**Selecting from crystals of space group P2/m by shear modulus**

The target is a shear modulus of 26.30 GPa within 6.00 GPa. Candidates are 11 crystals of space group P2/m, calculated successively with MACE-MPA-0+D3(BJ) in MACE. Previously calculated mean nearest-neighbour distances of the candidates are given below.

```
candidate,mean nearest-neighbour distance (Å)
HfPtSe4,2.5796
LiInI2Br2,2.7662
PtSnS4,2.4349
Sb4Te4SeS,2.9524
Si2GeSnO8,1.8283
AlGa3InN5,2.1138
GeSn3Se8,2.6644
HfSi2GeO8,1.8241
SrCaLi8B4O12,1.6458
ZrSi3O8,1.8146
Mg4TiSnO8,2.0072
```

Earlier results show that crystals of space group P2/m with a larger mean nearest-neighbour distance mostly have a lower shear modulus. The selection follows this trend.

1. Sb4Te4SeS is tried first, with a shear modulus of 17.74 GPa.
2. Too low. A smaller mean nearest-neighbour distance is needed, so LiInI2Br2 (mean nearest-neighbour distance 2.7662 Å) is calculated, giving 8.12 GPa.
3. Against the rule of thumb, the value for LiInI2Br2 moved away from the target. The mean nearest-neighbour distance is therefore only a partial guide, and the search proceeds. Since the value lies below the target, we turn to HfPtSe4, whose mean nearest-neighbour distance is smaller at 2.5796 Å. It gives 17.60 GPa.
4. A linear estimate places the target near a mean nearest-neighbour distance of 2.4084 Å. The closest remaining candidate, PtSnS4 at 2.4349 Å, yields 28.48 GPa.

This is the crystal sought, found after four runs.